Using rev-vdW-DF2 in VASP, the strain along [100] under uniaxial stress was adjusted from run to run to bring the transverse strain of BN (Fmm2) to -0.24 %, within 0.04 %. The available settings are limited to -2.4, -1.2, +1.2 and +2.4 %.

A first calculation at -1.2 % returns 0.22 %. It is known that a crystal that is stretched in one direction usually shrinks across it. As the value at this point was too high, +2.4 % was chosen next and returned -0.45 %. On a straight-line estimate the target falls at about +1.3 %, so the next run is at the nearest setting, +1.2 %. It gives -0.23 %. The value is accepted, being within the tolerance, and the search ends.